Biaxial strain in the (001) plane as a means of setting the density of states near the Fermi level of Fe2NiPt (P2/m)

This entry records the search for the biaxial strain in the (001) plane at which the density of states near the Fermi level of Fe2NiPt (P2/m) reaches 0.93 states/eV per atom, within 0.01 states/eV per atom. Each run is an RPBE calculation performed in SIESTA. All structures used here were previously relaxed with PBE. Calculations are available only at the following settings: -1.5, -0.75, 0, +0.75 and +1.5 %.

Starting at 0 %, the value obtained is 0.89 states/eV per atom.

As the result falls short of the target and the direction of change is not yet known, a further run follows at −0.75 %, giving 0.85 states/eV per atom.

From the last two runs, a linear estimate puts the target at about +0.75 %. Of the settings available, +0.75 % lies closest, and there the result is 0.93 states/eV per atom.

With this result inside the tolerance, the search is complete after three runs.